The aim was to find which of 14 crystals that contain indium had a density of states near the Fermi level of 0.140 states/eV per atom, within 0.010 states/eV per atom. The density of states near the Fermi level was calculated for one candidate at a time with PBE in SIESTA 5.4.2. Values of the mean nearest-neighbour distance from earlier calculations are given below for all candidates.

| candidate | structure | mean nearest-neighbour distance (Å) |
|---|---|---|
| LaInAu | P-62m | 3.04 |
| InAuPd | half-Heusler | 2.76 |
| TaInSe4 | Cmmm | 2.60 |
| AlIn | P4/mmm | 3.13 |
| Li2LuIn | Heusler | 2.93 |
| MgIn2SbP | P6_3mc | 2.80 |
| In2Sn5 | C2/m | 3.26 |
| InIr | CsCl type | 2.82 |
| InNiAu2Sn2 | Immm | 2.78 |
| InCu2Au2Sb | I4mm | 2.73 |
| MnInO3 | R3m | 2.01 |
| Li4In2SnPb | R-3m | 2.97 |
| Sr2InPd2 | C2/c | 2.97 |
| Mg2InPO2 | I4/mmm | 2.23 |

For crystals that contain indium, a larger mean nearest-neighbour distance had mostly gone with a higher density of states near the Fermi level in earlier results, and this was used to decide which candidate to try.

1. The first candidate was Sr2InPd2, with a density of states near the Fermi level of 0.452 states/eV per atom.
2. Since the value exceeded the target, Mg2InPO2, with its smaller mean nearest-neighbour distance of 2.23 Å, was taken next, giving 0.147 states/eV per atom.

This was the crystal that was sought, and the search stopped after two runs.